We search 11 crystals of four elements for one with a volume per atom of 22.9 Å³, within 0.6 Å³. Each candidate is calculated separately with PET-OMAD-S in UPET. Known values of the mean atomic mass for the candidates:

```
candidate           mean atomic mass (u)
Cd4P6ICl (C2)                         66
Al2InSbAs2 (P3m1)                     73
ZrHfTi2O8 (C222)                      41
TiPtSiGe (Pmn2_1)                     86
Cd6TeSe3S2 (Cm)                       92
AlGaIn2As4 (P-42m)                    78
CdSnPbTe3 (I4mm)                     137
ScGaInN3 (P3m1)                       45
La2Sc2SiPb (I4mm)                    101
AgBi2S3Cl (P2_1/m)                    94
Ti2Ta2NbSi5 (R3m)                     69
```

Among crystals of four elements, mean atomic mass and volume per atom mostly rise together: a higher mean atomic mass tends to mean a larger volume per atom. This guides our choice.

We calculate Al2InSbAs2 first and get 26.4 Å³. Too high. Next is Cd4P6ICl, whose mean atomic mass is lower, at 66 u. The result is 22.7 Å³. That matches 22.9 Å³. The search ends after two runs.